At what biaxial strain in the (001) plane does the volume per atom of HfTi2NbO8 (Pmmm) come to 11.005 Å³, within 0.030 Å³? To answer this, we ran calculations with PBEsol in VASP at a sequence of settings. The calculations could only be carried out at -1, 0, +1 and +2 %, so the answer has to be read from these settings.

A first run at 0 % yielded 11.191 Å³.

The value obtained so far was too high, and since stretching a crystal usually gives it more volume, the search moved to -1 %, which gave 11.023 Å³. The result matches the target of 11.005 Å³ within the tolerance, and with two runs made the search was finished.